# Which biaxial strain in the (100) plane yields the wanted volume per atom for CoSbO4 (I-4m2)

At what biaxial strain in the (100) plane does CoSbO4 (I-4m2) have a volume per atom of 11.888 Å³, within 0.030 Å³? PBEsol runs in SIESTA are used to find out. Runs are possible only at -1.6, -0.8, 0, +0.8 and +1.6 %.

At +1.6 %, the first result is 12.239 Å³. So far the result is too high, and stretching a crystal usually gives it more volume. That points to 0 %, which gives 11.945 Å³. That step moved toward the target, not far enough. A run at −0.8 % yields 11.799 Å³. No setting hits the target. −0.8 % and 0 % are neighbours, and 11.888 Å³ lies between their results, but neither result is within the tolerance. Closest is 0 %, with 11.945 Å³. A straight line between the two reaches 11.888 Å³ at about −0.31 %.